Searching among crystals that contain sulfur for a given minimum direct gap

Here we search 10 crystals that contain sulfur for a minimum direct gap of 1.14 eV, allowing 0.05 eV either way. Every calculation is a WC run in ABINIT, made for one candidate before moving on. Before these calculations were made, each structure was relaxed using PBE. The known mean atomic masses of the candidates are these.

```
candidate,structure,mean atomic mass (u)
Ba3ZnP2S,P4/mmm,82
ZnPbSeS,Pmm2,96
ZnCdSeS,Pmm2,72
ZrSO,half-Heusler,46
LiNbS3,R3c,39
CaTiSO2,P3m1,30
NaNbS2,P6_3/mmc,45
ZnS,P6_3mc,49
CeSO,half-Heusler,63
HfSO,half-Heusler,76
```

For crystals that contain sulfur, earlier results indicate that the minimum direct gap is mostly smaller where the mean atomic mass is higher. We let this steer the search.

For the first candidate, CaTiSO2, we obtain a minimum direct gap of 1.90 eV. Since the value is too high, we choose ZnCdSeS, with a higher mean atomic mass of 72 u, and obtain 0.72 eV. A linear estimate from the last two results points to a mean atomic mass of roughly 57 u. Among those not yet tried, CeSO lies nearest with 63 u, and we obtain 1.17 eV. This is the crystal we were looking for, so the search ends here.